# Adjustment of biaxial strain in the (001) plane toward a set in-plane stress for AlGa2N3 (I-4m2)

The target was an in-plane stress of -2.62 GPa for AlGa2N3 (I-4m2), within 0.30 GPa, reached by varying the biaxial strain in the (001) plane. The calculations used PBEsol in Quantum ESPRESSO 7.5. Runs were possible only at -1, -0.5, +0.5 and +1 %.

Run 1 was made at -0.5 % and gave -1.39 GPa. It is known that more stretching needs more tensile stress. Because the current value was too high, -1 % was chosen next. It gave -2.74 GPa. As this lay within the tolerance, the search stopped here, having used two runs. Between the runs, -2.62 GPa itself corresponded to about -0.956 %, by interpolation.